Searching among crystals that contain phosphorus for a target density

We search among 8 crystals that contain phosphorus for a crystal with a density of 3.1 g/cm³, within 0.1 g/cm³. We calculate the density for one candidate at a time with PET-OMat-S in UPET.

The table below lists the mean atomic mass, which we know in advance for all candidates.

| candidate | structure | mean atomic mass (u) |
|---|---|---|
| In4SbAs2P | P-42m | 95.23 |
| In2AsP | R-3m | 83.88 |
| MgCdSn2P4 | I-4 | 62.25 |
| AlB5P2N4 | Cm | 16.58 |
| Na3As2PH18 | P-3m1 | 11.16 |
| Ga2B3P2N3 | Cm | 27.58 |
| Ga4AsPN2 | Pm | 51.60 |
| Al2B2PN3 | Fmm2 | 18.57 |

For crystals that contain phosphorus, a higher mean atomic mass mostly goes with a higher density in earlier results. We use this trend to choose the next candidate.

Our first calculation, for Ga4AsPN2, gives 5.1 g/cm³.

Since the result is too high, the next candidate has a lower mean atomic mass. Na3As2PH18 (11.16 u) gives 2.0 g/cm³.

From a straight line through the two most recent results, the target corresponds to a mean atomic mass of about 25.51 u. The closest remaining crystal is Ga2B3P2N3 (27.58 u), with a result of 4.4 g/cm³.

A linear estimate from the last two results places the target near a mean atomic mass of 18.69 u. The nearest remaining candidate, Al2B2PN3 with 18.57 u, yields 3.1 g/cm³.

The value matches the target of 3.1 g/cm³ within the tolerance, so this crystal ends the search after four runs.